# Setting share of Al replaced by Ga to reach a chosen volume per atom in AlAgS2 (P3m1)

The aim is to find the share of Al replaced by Ga at which AlAgS2 (P3m1) attains a volume per atom of 18.74 Å³ (tolerance 0.03 Å³). Calculations with HSE06 in VASP are used to answer this. Calculations are available only at the following settings: 0, 33.3, 66.7 and 100 %.

The search begins at 0 %, which gives 18.33 Å³.

An extreme setting was used for the first run, and the resulting value fell short of the target. The remaining settings all lie on one side of it. Of these, 66.7 % came next and gave 18.73 Å³. The value is sufficiently close to the target of 18.74 Å³, and the search is complete after two runs.